Matching a target transverse speed of sound within a set of crystals of space group Cc

The task is to pick, from 10 crystals of space group Cc, a crystal whose transverse speed of sound is 2.51 km/s, within 0.09 km/s. The transverse speed of sound is computed with PBEsol in VASP, one candidate after another. The mean nearest-neighbour distance values below come from earlier calculations, one for each candidate.

```
candidate  mean nearest-neighbour distance (Å)
SiGeAs2O                                  1.98
SiGeSb2O                                  2.08
GaCuSeS                                   2.30
MgSiS3                                    2.16
Al2S3                                     2.23
Ti2N2O                                    1.88
Mg2SiGeO6                                 1.75
AlGaS3                                    2.23
ZnBeCdTe3                                 2.53
SiGeP2O                                   1.93
```

Earlier results show that, for crystals of space group Cc, those with a larger mean nearest-neighbour distance mostly have a lower transverse speed of sound. The choice of candidates follows this.

The first candidate is Ti2N2O, with a transverse speed of sound of 4.63 km/s. That is too high, so the next candidate should have a larger mean nearest-neighbour distance: ZnBeCdTe3, with 2.53 Å. It gives 2.02 km/s. That is too low, so the next candidate should have a smaller mean nearest-neighbour distance: GaCuSeS, with 2.30 Å. It gives 2.58 km/s. With this result the crystal counts as a match for 2.51 km/s, and no further candidates need to be checked.